The aim was to identify the pressure at which FeCo2Ni3 (C2/m) has a density of 9.54 g/cm³, within 0.04 g/cm³. To this end, PBEsol calculations were carried out with the unnamed code. Runs can be performed only at the settings 0, 5, 10 and 20 GPa, and no intermediate values are accessible.

The search was started at 5 GPa, where 9.38 g/cm³ was found. The value obtained so far was too low. Since pressure raises the density, the search moved to 20 GPa, which gave 9.88 g/cm³.

From a straight line through the two most recent points, the target is expected at about 9.8 GPa. The run at 10 GPa, the nearest available setting, yielded 9.56 g/cm³. This is within the tolerance, and the search was therefore ended.